Out of 13 crystals that contain cadmium, which one has a formation energy of -1.25 eV/atom (within 0.05 eV/atom)? To find out, we calculated the formation energy for the candidates one after the other, using TPSS in VASP.

From earlier calculations we already know the mean nearest-neighbour distance for every candidate. These values are shown here:

\begin{tabular}{lrr}
\hline
candidate & structure & mean nearest-neighbour distance (Å) \\
\hline
Cd2SnPb2S5 & R3m & 2.84 \\
Ti2Cd & I4/mmm & 2.82 \\
Mg3CdS4 & Cm & 2.47 \\
CdTe & wurtzite & 2.86 \\
KNbCdWO6 & F-43m & 2.14 \\
MgCdTeS & R3m & 2.62 \\
BaCdPt & P-6m2 & 3.00 \\
Cd4HgS5 & I-4m2 & 2.57 \\
CdSe & wurtzite & 2.68 \\
Mg3CdSe4 & Cm & 2.60 \\
CdAu3 & Fm-3m & 2.87 \\
CdPbS2 & R-3m & 2.82 \\
Cd3Te2Se & Imm2 & 2.75 \\
\hline
\end{tabular}

Earlier results for crystals that contain cadmium show that those with a larger mean nearest-neighbour distance mostly have a higher formation energy. We used this to guide which candidate to try.

The first candidate is CdSe, and its formation energy comes out as -0.60 eV/atom.

The value is above the target, so we picked Mg3CdS4, which has a smaller mean nearest-neighbour distance (2.47 Å). Its result is -1.28 eV/atom.

That is close enough, so this is the one.